The goal here is to find the biaxial strain in the (100) plane at which Ga2SeS2 (Imm2) has a minimum direct gap of 1.026 eV, within 0.007 eV. We answer this with r2SCAN, using VASP 6.6.1. The crystal structures were relaxed beforehand with PBE, a different method from the one used for these calculations. Keep in mind that the settings are fixed in advance. Only -1.2, 0, +1.2 and +2.4 % can be used.

At +2.4 %, the first run gives a value of 0.931 eV. The first run was made at an extreme setting, and the result was below the target. This leaves settings on one side only. We therefore try 0 % next and obtain 1.024 eV. This is within the tolerance, so the search ends after two runs.